Finding the strain along [110] under uniaxial stress at which LiLaAg2 (P4/mmm) has a desired transverse strain

This study addressed the strain along [110] under uniaxial stress required for a transverse strain of −0.35 % in LiLaAg2 (P4/mmm), within 0.07 %. The transverse strain was calculated with PET-OMAD-S using UPET. Only the settings -1.6, -0.8, +0.8 and +1.6 % were available for the calculations.

The first run, at +1.6 %, gave −0.70 %. The result was too low, so the next setting was taken on the side indicated by the relation that a crystal that is stretched in one direction usually shrinks across it. +0.8 % was then calculated, giving −0.35 %. With this value within the tolerance, the search ended.